**Locating a wanted minimum direct gap among films with (10-10) faces that contain selenium**

The question addressed here is which of 15 films with (10-10) faces that contain selenium has a minimum direct gap of 0.34 eV, within 0.06 eV. The minimum direct gap is calculated with PBE in VASP for one candidate at a time.

Earlier calculations have already provided the mean nearest-neighbour distance for every candidate, and these values are collected below.

```
candidate,crystal structure,film,mean nearest-neighbour distance (Å)
MgCdSe2(10-10),P6_3mc,3.7 Å,2.54
Cd3Te2Se(10-10),–,"12 Å, Se at the surface",2.74
Pb3Te2Se(10-10),P-3m1,3.9 Å,2.93
CdPbSeS(10-10),P6_3mc,10.7 Å,2.68
Zn3Te2Se(10-10),–,"11 Å, Se at the surface",2.54
Mg3Te2Se(10-10),P6_3mc,3.9 Å,2.63
Zn3SeS2(10-10),–,"10 Å, Se at the surface",2.35
Zn2SeS(10-10),P6_3mc,3.4 Å,2.30
Zn4SeS3(10-10),–,"13 Å, Se at the surface",2.35
MgZnSe2(10-10),P6_3mc,3.6 Å,2.43
Pb4SeS3(10-10),R-3m,3.7 Å,2.68
ZnSe(10-10),wurtzite,10.5 Å,2.43
MgCd2Se3(10-10),P6_3mc,3.8 Å,2.57
CdSe(10-10),wurtzite,11.4 Å,2.63
Mg2TeSe(10-10),–,"7 Å, Se at the surface",2.83
```

Previous results for films with (10-10) faces that contain selenium suggest an opposing trend: where the mean nearest-neighbour distance is larger, the minimum direct gap is mostly smaller, and the search draws on this. The search begins with Zn4SeS3(10-10), whose minimum direct gap comes out as 1.72 eV. The result lies above the target, so the next candidate should have a larger mean nearest-neighbour distance. This is Cd3Te2Se(10-10), whose mean nearest-neighbour distance is 2.74 Å, and it yields 1.08 eV. With the value too high, the next choice is Pb3Te2Se(10-10), which has a larger mean nearest-neighbour distance of 2.93 Å and gives 0.36 eV. With this result, the crystal in question is identified as the one that was sought, after three runs in total.